At what biaxial strain in the (100) plane does the density of SnO2 (rutile) reach 6.98 g/cm³, to within 0.01 g/cm³? We answer this with calculations using r2SCAN+SOC in the unnamed plane-wave code. Calculations can only be run at the following settings: -3.6, -2.4, -1.2 and 0 %.

A first run at -3.6 % yields 7.10 g/cm³. The current value is too high, and stretching a crystal usually lowers its density. This points towards -1.2 %, where the result is 6.96 g/cm³. The results at -3.6 % and -1.2 % bracket the target. A run at -2.4 %, in between, gives 7.03 g/cm³. Between -2.4 % and -1.2 % the result passes through 6.98 g/cm³, but neither setting gives a value within the tolerance. The nearer one is -1.2 %, with 6.96 g/cm³. On a straight line between the two results, the target would sit at approximately -1.5 %.